Among 9 crystals of space group Pmmn, one with a minimum direct gap of 1.3 eV (tolerance 0.1 eV) is sought. Each candidate is calculated in turn at the PBE+D3(BJ) level in VASP. Values of volume per atom for each candidate, from earlier calculations, are listed below.

```
candidate,volume per atom (Å³)
ZrNCl,19.55
Nb2O5,14.08
HfNCl,19.14
ZrBrN,21.38
GaSBr,22.87
Ta2Se5,31.14
AlClO,14.93
ZrIN,23.91
TiBrN,18.10
```

The selection uses a trend from earlier results for crystals of space group Pmmn: where the volume per atom is larger, the minimum direct gap is mostly smaller.

Nb2O5 is calculated first and gives 3.0 eV.

Too high. Moving to a larger volume per atom, the next run is ZrNCl (volume per atom 19.55 Å³), with a result of 1.8 eV.

A linear estimate from the last two results gives a volume per atom of roughly 21.83 Å³. The closest remaining candidate is ZrBrN (21.38 Å³), with a result of 1.8 eV.

Above target. Next is ZrIN, with a larger volume per atom (23.91 Å³). Result: 1.3 eV.

The crystal therefore matches the target, and no further candidates are needed.